Finding an ionisation energy match among films that contain titanium

Which of 8 films that contain titanium has an ionisation energy of 3.679 eV, within 0.100 eV? Candidates are calculated one by one with r2SCAN+rVV10 in VASP. These calculations start from structures relaxed with PBE.

Earlier calculations supply band gap for all candidates, listed below.

| candidate | crystal structure | film | band gap (eV) |
|---|---|---|---|
| ZrTiO4(001) | P2_1 | 10.3 Å | 3.002 |
| TiGe2O6(001) | C2 | 5.9 Å | 3.226 |
| TiC(110) | zinc blende | 11.7 Å | 0.326 |
| MgTi2O5(001) | Cmcm | 5.1 Å | 3.172 |
| TiSi3C4(11-20) | P3m1 | 7.8 Å | 0.993 |
| TiSiO4(100) | Cmmm | 12.6 Å | 1.764 |
| TiO2(100) | P4_2/mnm | 11.6 Å | 2.415 |
| Ti2SO3(100) | – | 9 Å, S at the surface | 0.351 |

Earlier results for films that contain titanium show that a larger band gap mostly comes with a higher ionisation energy. This guides the choice of candidate.

Run 1, TiGe2O6(001): 8.142 eV. The result is above target, so TiC(110), with a smaller band gap of 0.326 eV, is next. It gives 3.705 eV. This crystal is the one the search was looking for.